For GaInN2 (P3m1), find the share of In replaced by Y that gives a lattice parameter a of 3.360 Å, to within 0.008 Å. You compute each setting with PET-OMAD-S in UPET 0.3.1. For this task, you pick your runs from 0, 33.3, 66.7 and 100 % and from nothing else.

You start at 100 % and obtain 3.521 Å. The first value is too high, and the setting behind it already lies at the edge of the range. The remaining candidates all lie on one side, and 66.7 % comes next. It yields 3.437 Å. Drawing a straight line through the last two results puts the target near 36 %. The run at 33.3 %, the nearest setting, gives 3.389 Å. A straight line through the last two runs reaches the target at about 13 %. The nearest available setting is 0 %, which gives 3.356 Å. This lies within the tolerance, so the search stops.